The aim here is to find at which share of Si replaced by Ge the shear modulus of Si5SnN8 (Pm) comes to 65.1 GPa, within 0.6 GPa. I answer this with PBEsol calculations in the unnamed plane-wave code. Calculations can be carried out only at the following settings: 40, 60, 80 and 100 %.

I started the search at 80 %, which gave 68.6 GPa. With the result above the target and no direction yet known, I tried 60 % next, which gave 70.3 GPa.

This step went the wrong way, so the next run used 100 %, on the opposite side. It gave 64.9 GPa. With this value inside the tolerance, I stopped the search after three runs in total.